Search over pressure for a target lattice parameter a of LaTi2SbO6 (Cm)

At which pressure does LaTi2SbO6 (Cm) reach a lattice parameter a of 5.7122 Å, within 0.0050 Å? This is determined by calculations with PBEsol in GPAW 26.7.0. The data set contains runs at 0, 4, 8 and 16 GPa and at no other settings.

Run 1: 4 GPa, result 5.6711 Å.

Value so far: too low. Physically, pressure usually shortens the lattice parameters. The search therefore moves to 0 GPa, with the result 5.7103 Å. This is within the tolerance, and the search ends.